At which biaxial strain in the (100) plane does the band gap of ScAl3O6 (Cm) come to 4.01 eV, within 0.01 eV? I answered this with calculations using WC in SIESTA. Only 0, +1.2, +2.4 and +3.6 % can be used as settings.

The first run, at 0 %, gives 4.12 eV. First run: an extreme setting, and the value is too high. There is nothing further out in that direction, so the search moves the other way. +2.4 % gives 4.01 eV. That is close enough to the target of 4.01 eV, and no further runs were needed.